The question was at which pressure the mean nearest-neighbour distance of YScAlN3 (Amm2) came to 2.1318 Å, within 0.0005 Å. This was answered by MACE-MPA-0 calculations in MACE. We could run the calculations at 0, 4, 8 and 12 GPa, and at no other settings.

Started at 12 GPa. Result: 2.1222 Å.

Since the value was too low and pressure usually brings the atoms closer together, the setting was moved to 4 GPa. That run gave 2.1293 Å.

A straight line through the last two runs reached the target at about 1.2 GPa. The nearest available setting was 0 GPa, which gave 2.1317 Å.

The result lay within the tolerance, so the search stopped there.

The runs were as follows, in the order they were done.

```
pressure (GPa)	mean nearest-neighbour distance (Å)
12	2.1222
4	2.1293
0	2.1317
```